Crystals that contain phosphorus with a prescribed density

Task: find, among 9 crystals that contain phosphorus, a crystal whose density is 4.8 g/cm³ (tolerance 0.1 g/cm³). Method: TM, program: VASP 6.6.1, one candidate per run. The following table lists the mean atomic mass of the candidates, which is known beforehand.

```
candidate    structure  mean atomic mass (u)
BP             WC type                  20.9
MgAuP           P4/nmm                  84.1
In3P2N           I-4m2                  70.1
In3BiP2          I-4m2                 102.6
Ga2AsP             R3m                  61.3
InP        zinc blende                  72.9
Ga2CuPSe2        I-4m2                  65.3
MgCuP           P4/nmm                  39.6
AlP           P4_2/mnm                  29.0
```

The choice is guided by earlier results for crystals that contain phosphorus: in these, a higher mean atomic mass mostly comes with a higher density.

First candidate: In3BiP2, with 5.9 g/cm³. The last result is too high, so the next candidate has a lower mean atomic mass: MgAuP, with 84.1 u. It gives 8.0 g/cm³. Contrary to the rule of thumb, MgAuP lies further from the target. Hence the mean atomic mass does not decide alone, and the search goes on. Since the value exceeds the target, we move to a lower mean atomic mass and take AlP, whose mean atomic mass is 29.0 u. The result is 2.3 g/cm³. A line through the last two points meets the target at a mean atomic mass of about 53.2 u. Ga2AsP, with 61.3 u, lies closest and yields 4.8 g/cm³. The result is within the tolerance, so this is the crystal that was looked for.